Candidates: 13 crystals of three elements. Wanted: a minimum direct gap of 1.615 eV, allowing 0.100 eV. Each is calculated in turn with r2SCAN in GPAW 26.7.0. Geometries: taken from a prior relaxation with rev-vdW-DF2.

The mean atomic mass of each candidate is already known:

| candidate | mean atomic mass (u) |
|---|---|
| Ge4TeSe3 (P4mm) | 81.88 |
| CdSn3S4 (P4mm) | 74.60 |
| WTeSe (P3m1) | 130.14 |
| LuSBr (Pmmn) | 95.64 |
| WTeSe (P-3m1) | 130.14 |
| InPO3 (R3m) | 38.76 |
| B6AsN5 (R32) | 17.48 |
| MoSnS4 (P-6m2) | 57.15 |
| GeSnSe2 (Pmn2_1) | 87.32 |
| MgSiF6 (P4/mmm) | 20.80 |
| Zn2GeTe3 (P3m1) | 97.70 |
| SiSnC2 (P-3m1) | 42.70 |
| GeBi4Te7 (P-3m1) | 150.15 |

For crystals of three elements, a higher mean atomic mass has mostly gone with a smaller minimum direct gap in earlier results. This guides the choice here.

Started with GeSnSe2. Its minimum direct gap comes out at 0.970 eV. The value is too low, so the next pick has a lower mean atomic mass. MoSnS4, with 57.15 u, gives 1.198 eV. Since the last result is too low, tried InPO3 (a lower mean atomic mass, 38.76 u) and got 1.594 eV. This crystal meets the target of 1.615 eV. Search ended after three runs.